The question addressed here is at which pressure the minimum optical phonon frequency of Zr2N2O (I4/mmm) reaches 135.9 cm⁻¹, within 1.0 cm⁻¹, and it is answered by LDA calculations in CP2K. Calculations are available only at 0, 1.5, 3 and 4.5 GPa, so the answer can be given only in terms of these settings.

At 0 GPa, the initial run produces 152.2 cm⁻¹.
With the first run at one end of the range producing a value that was too high, only settings lying on one side were left to examine. Of these, 1.5 GPa came next, and the result was 144.2 cm⁻¹.
The last two runs, joined by a straight line, suggest that the target lies at about 3.1 GPa. The next run therefore uses 3 GPa, the nearest setting available, and gives 135.6 cm⁻¹.
No further calculation is required, as this result already lies within the tolerance.

For reference, the table that follows lists every run discussed so far, arranged in the sequence in which it was performed.

| pressure (GPa) | min. optical phonon at Γ (cm⁻¹) |
|---|---|
| 0 | 152.2 |
| 1.5 | 144.2 |
| 3 | 135.6 |